For Ga2BAs3 (Imm2), the biaxial strain in the (010) plane is varied until the mean nearest-neighbour distance is within 0.001 Å of 2.234 Å. The runs use MACE-MPA-0 in MACE. The available settings are limited to -3, -2, -1 and 0 %.

Starting at 0 %, the result is 2.258 Å. So far the result is too high. It is known that stretching a crystal usually moves its atoms apart. This points to −1 % as the next setting, and it gives 2.250 Å. The linear estimate from the last two runs is about −3.0 %. The closest setting that can be run is −3 %, and it gives 2.234 Å. With this result the target of 2.234 Å is met within the tolerance, after three runs in total.